The question is at which share of C replaced by B the lattice parameter c of Si3Ge2C (Cm) reaches 10.419 Å, within 0.004 Å. Calculations with PBEsol in the unnamed code answer it. Runs are possible only at the following settings: 0, 8.33, 16.67 and 25 %.

At 8.33 %, the first run gives 10.367 Å.
The result lies below the target. The direction of change is not yet known. A second run follows at 0 %. It gives 10.347 Å.
A straight line through the last two runs reaches the target at about 30.0 %. The nearest available setting is 25 %. It gives 10.418 Å.
The target of 10.419 Å is met within the tolerance. The search stops here.

Below, the runs are listed in the order in which they were carried out.

| share replaced (%) | c (Å) |
|---|---|
| 8.33 | 10.367 |
| 0 | 10.347 |
| 25 | 10.418 |